## A crystal with the target density of states near the Fermi level among crystals that contain copper

I looked for a crystal among 11 crystals that contain copper whose density of states near the Fermi level is 0.224 states/eV per atom, allowing 0.020 states/eV per atom either way, using rev-vdW-DF2 in Quantum ESPRESSO on one candidate at a time.

The volume per atom of each candidate is known from earlier calculations:

\begin{tabular}{lr}
\hline
candidate & volume per atom (Å³) \\
\hline
Al2CuPbS5 (P3m1) & 18.77 \\
Cu2Au (CdI2 type) & 13.95 \\
ZnCu2SnO4 (P4mm) & 13.90 \\
Cu2SnPbTe5 (P3m1) & 27.48 \\
Cu2SnPbSe5 (P3m1) & 22.36 \\
HfCu2SnO4 (Cm) & 13.65 \\
CuPbTeS (R3m) & 24.86 \\
Cu2SnPbS5 (P3m1) & 19.47 \\
ZnCuO2 (P4mm) & 12.09 \\
AlCuSe2 (Amm2) & 20.37 \\
Cu2GeSnO4 (Cm) & 15.39 \\
\hline
\end{tabular}

I rely on a trend seen in earlier results for crystals that contain copper: those with a larger volume per atom mostly have a higher density of states near the Fermi level.

I start with Cu2SnPbTe5, which gives 0.579 states/eV per atom. To bring the value down I go to a smaller volume per atom: Al2CuPbS5 at 18.77 Å³ gives 0.490 states/eV per atom. The result is too high. Next is ZnCuO2, whose volume per atom is smaller at 12.09 Å³, and it gives 0.225 states/eV per atom. The result is close enough to 0.224 states/eV per atom, which makes this the crystal I was after.